For RbCaCl3 (cubic perovskite), we look for the share of Ca replaced by Cd that brings the lattice parameter a to 5.09 Å, within 0.01 Å. Each run uses LDA in VASP. Here the calculations cover 0, 25, 50, 75 and 100 % and no other settings.

We begin with 0 %, which gives 5.22 Å.

Starting at an end of the range, we get a value that is too high. That leaves one direction to search in. 50 % comes next and gives 5.15 Å.

A straight line through the last two runs hits the target at about 93 %. The nearest setting we can use is 100 %, and it gives 5.09 Å.

We now hit 5.09 Å within the tolerance, which finishes the search after three runs.